On the pressure needed for a given volume per atom in SiGe3C2 (P3m1)

Calculations with r2SCAN+rVV10 in the unnamed plane-wave code are used to find at which pressure the volume per atom of SiGe3C2 (P3m1) comes to 15.10 Å³, within 0.02 Å³. Runs could be performed at 0, 0.5, 1 and 2 GPa and at no other settings.

To begin with, a run at 0 GPa gives 15.33 Å³.

The value so far was too high. Since pressure lowers the volume per atom, the next run moved to 1 GPa, which gave 15.10 Å³. That result is within the tolerance, and no further runs were needed.